### Among films with (10-10) faces that contain arsenic, one crystal with the wanted ionisation energy

Among 10 films with (10-10) faces that contain arsenic, the search is for a crystal with an ionisation energy of 5.1 eV, allowing 0.1 eV. Each candidate's ionisation energy is computed in turn with PBEsol in VASP 6.6.1.

Earlier calculations provide the band gap of each candidate, as listed below.

| candidate | crystal structure | film | band gap (eV) |
|---|---|---|---|
| Ga3AsP2(10-10) | – | 10 Å, As at the surface | 0.9 |
| Li6SbAs(10-10) | R-3m | 6.5 Å | 0.5 |
| In6SbAs3P2(10-10) | P31m | 19.3 Å | 0.5 |
| Ga3SbAs2(10-10) | – | 10 Å, Sb at the surface | 0.2 |
| Al6SbAs3P2(10-10) | P31m | 18.1 Å | 1.4 |
| Al2Ga2In2Sb3As3(10-10) | – | 7 Å, Sb at the surface | 0.1 |
| In3Sb2As(10-10) | – | 12 Å, As at the surface | 0.5 |
| Ga2SbAs(10-10) | – | 8 Å, As at the surface | 0.7 |
| InAs(10-10) | wurtzite | 3.7 Å | 1.4 |
| Al4As3P(10-10) | – | 14 Å, P at the surface | 1.5 |

Earlier results for films with (10-10) faces that contain arsenic show that those with a larger band gap mostly also have a higher ionisation energy, and this guides the choice among the candidates. For In6SbAs3P2(10-10), the first crystal examined, the result is 4.9 eV. The last result lies below the target, which points to a crystal with a larger band gap. Ga2SbAs(10-10), at 0.7 eV, produces 5.1 eV. This is the crystal the search was meant to find, and it took two runs to reach it.